Among 10 crystals of space group Pmm2 that contain phosphorus, we seek one with a minimum direct gap of 1.48 eV (within 0.04 eV). Candidates are calculated singly, with PBE in GPAW, until one meets this. The table below lists the volume per atom of each candidate, taken from earlier calculations.

| candidate | volume per atom (Å³) |
|---|---|
| Al3InAs2P2 | 23.485 |
| Al3AsP2 | 21.769 |
| Ga4As3P | 23.267 |
| Al4As3P | 22.885 |
| AlIn3P4 | 24.788 |
| Ca3SbP | 34.998 |
| Al2In2Sb3P | 30.213 |
| B4P3N | 10.250 |
| AlGaSbP | 25.258 |
| CdHgPCl | 29.375 |

Since earlier results for crystals of space group Pmm2 that contain phosphorus show the minimum direct gap mostly to be smaller when the volume per atom is larger, the candidates are chosen with this in mind.

We start with Ca3SbP. Its minimum direct gap is 0.49 eV. As the result lies below the target, the next choice is Al4As3P, with a smaller volume per atom of 22.885 Å³. It gives 1.45 eV. This crystal is therefore the one we were looking for, and no further candidates need checking.